Which of the crystals of space group P4_2/mnm has the formation energy we are after?

Using PBEsol in VASP, we look for a crystal with a formation energy of -0.508 eV/atom, within 0.070 eV/atom, among 9 crystals of space group P4_2/mnm. The candidates are calculated one by one.

We start from the volume per atom of each candidate, which earlier calculations provide. The values are collected below.

```
candidate  volume per atom (Å³)
In3Co                    20.064
Ga3Co                    15.104
V2MoSe6                  20.091
MgS                      23.493
Nb2CoO6                  11.178
MnO2                      9.037
Tl3Co                    22.427
HgS                      26.858
TiNi4As2                 12.508
```

We pick candidates with one trend in mind. In earlier results for crystals of space group P4_2/mnm, a larger volume per atom mostly came with a higher formation energy.

1. Our first run is for In3Co, which gives -0.069 eV/atom.
2. The value is too high, so we choose Ga3Co, which has a smaller volume per atom of 15.104 Å³. The calculation gives -0.306 eV/atom.
3. A linear estimate gives a volume per atom of about 10.876 Å³ for the target. The nearest remaining candidate is Nb2CoO6 (11.178 Å³), which gives -2.306 eV/atom.
4. The value is too low, so we choose TiNi4As2, which has a larger volume per atom of 12.508 Å³. The calculation gives -0.478 eV/atom.

This is within the tolerance, so this crystal is the one we were looking for.